Calculations with PBEsol in SIESTA 5.4.2, made one candidate at a time, are used to find which of 8 films that contain mercury reaches a band gap of 2.268 eV, within 0.070 eV.

Earlier calculations already give the mean nearest-neighbour distance of each candidate, as the table below shows.

| candidate | crystal structure | film | mean nearest-neighbour distance (Å) |
|---|---|---|---|
| HgZnTe2(11-20) | P3m1 | 9.0 Å | 2.664 |
| CdHgS2(11-20) | P3m1 | 4.2 Å | 2.459 |
| CdHgTeS(11-20) | P3m1 | 8.7 Å | 2.580 |
| TaHgS2(11-20) | R-3m | 9.9 Å | 2.480 |
| KMg3Hg2Bi3(100) | – | 7 Å, Hg at the surface | 3.045 |
| Mg2AuHg(0001) | – | 8 Å, Hg at the surface | 2.752 |
| Mg7Au3Hg2(0001) | – | 13 Å, Hg at the surface | 2.723 |
| HgS(110) | zinc blende | 16.6 Å | 2.499 |

Looking at earlier results for films that contain mercury, a larger mean nearest-neighbour distance generally comes with a smaller band gap. This trend, limited to films that contain mercury, shapes the search. We start with Mg7Au3Hg2(0001), which gives 0.000 eV. To bring the value up, the next choice has a smaller mean nearest-neighbour distance: CdHgS2(11-20), at 2.459 Å, giving 2.219 eV. This is the crystal being sought, so the search ends here.